We search 10 crystals of space group P1 for one with a band gap of 1.3 eV, give or take 0.1 eV, running WC in GPAW 26.7.0 for one candidate at a time. Before these calculations, another method, PBE, relaxes the crystal structures. Each candidate comes with a known mean atomic mass, as follows:

```
candidate,mean atomic mass (u)
Al5Sb2AsP2,52
GeSnTeSe,99
Ta2Nb2As3P,100
AlGa2In3AsP5,62
AlGaIn6P8,65
ZnAg2SiSe4,78
Al5GaIn6As2P10,56
Al5Ga4In3As12,69
Al2GaInN4,37
In4As2PN,82
```

For crystals of space group P1, earlier results link a higher mean atomic mass to a smaller band gap in most cases. That guides which candidate comes next. The calculation for Al5Ga4In3As12, our first pick, gives 0.5 eV. Below target, so a lower mean atomic mass is next: Al2GaInN4 (37 u) gives 1.8 eV. From the last two results, a straight line places the target at a mean atomic mass of about 49 u. Al5Sb2AsP2, with 52 u, lies closest and yields 1.1 eV. The search ends with no match after three runs. Judging by the results and the guiding rule, the wanted mean atomic mass lies between 37 u and 52 u, but the untried candidates offer nothing there. The best result remains 1.1 eV for Al5Sb2AsP2.